Using PBEsol in Quantum ESPRESSO, calculate the maximum gap near the Fermi level of 12 point defects in crystals that contain scandium one by one until one comes to 1.290 eV within 0.100 eV.

Change in volume per atom for each candidate, from earlier calculations:

| candidate | crystal structure | defect | change in volume (%) |
|---|---|---|---|
| Sc2Si2O7 | C2/m | 25% Pb | 4.18 |
| Sc2InN3 | Immm | Pb-doped, cell of 30 atoms | 2.79 |
| Sc2AlN3 | P-3m1 | O-doped, cell of 24 atoms | -0.38 |
| YScAlN3 | P3m1 | Ge-doped, cell of 24 atoms | -0.15 |
| ScAlO3 | R3c | Mg-doped, cell of 40 atoms | 1.84 |
| ScTaPb2O6 | Pmm2 | 8.33% Cl | 11.39 |
| Sc4InN5 | R-3m | 6.67% O | -0.32 |
| ScNbSi2O8 | I-4m2 | Ge-doped, cell of 36 atoms | 1.38 |
| ScInO3 | P6_3/mmc | Cd-doped, cell of 30 atoms | 0.66 |
| Sc3AlIn2N6 | Cm | 8.33% O | -0.09 |
| ScAlGa2N4 | P-42m | 25% C | 2.94 |
| YScInN3 | C2/m | 16.7% Cd | 0.31 |

Within point defects in crystals that contain scandium, earlier results suggest that a larger change in volume per atom mostly means a larger maximum gap near the Fermi level. Candidates picked with that in mind.

First candidate: Sc2Si2O7 with 25% Pb, maximum gap near the Fermi level 2.725 eV.

That is above the target. Moved to a smaller change in volume per atom with Cd-doped ScInO3, at 0.66 %. Result: 2.307 eV.

Too high, so next a crystal with a smaller change in volume per atom: O-doped Sc2AlN3 (change in volume per atom -0.38 %), which gives 0.432 eV.

A straight line through the last two results puts the target at a change in volume per atom of about 0.10 %. Nearest of those left is Sc3AlIn2N6 with 8.33% O, at -0.09 %, and it gives 1.314 eV.

This crystal meets the target of 1.290 eV. Search ended after four runs.